### Finding a crystal with a set Debye temperature among crystals of space group Fm-3m

This search covers 12 crystals of space group Fm-3m. It looks for a Debye temperature of 494.7 K, within 10.0 K. Each run is a PBEsol calculation in the unnamed plane-wave code for a single candidate. For each candidate, the mean nearest-neighbour distance was calculated earlier. The table below collects these values.

| candidate | mean nearest-neighbour distance (Å) |
|---|---|
| Ca2LiReO6 | 2.0389 |
| Ba2LiReO6 | 2.1016 |
| BaTi2PbO6 | 2.1359 |
| Na6CdI8 | 3.0995 |
| TiSnPb2O6 | 2.1342 |
| KBaTa2O6 | 2.1812 |
| Ba2ZrTaO6 | 2.2055 |
| Ba2HfTaO6 | 2.2057 |
| AlAg7 | 2.8560 |
| Ba2TiTaO6 | 2.1793 |
| Ca6SiGeN2 | 2.5709 |
| LiAg7 | 2.8517 |

The choice of candidates relies on earlier results for crystals of space group Fm-3m. There, the Debye temperature mostly falls as the mean nearest-neighbour distance rises. Those with a larger mean nearest-neighbour distance mostly have a lower Debye temperature.

The first calculation is for Na6CdI8. The result is 142.5 K.

The value lies below the target. So the next candidate should have a smaller mean nearest-neighbour distance. Ba2LiReO6 is chosen, at 2.1016 Å. Its result is 369.3 K.

The result falls short. The search moves to a smaller mean nearest-neighbour distance. The candidate is Ca2LiReO6, at 2.0389 Å. The result is 488.1 K.

The tolerance is met. This crystal is the result of the search.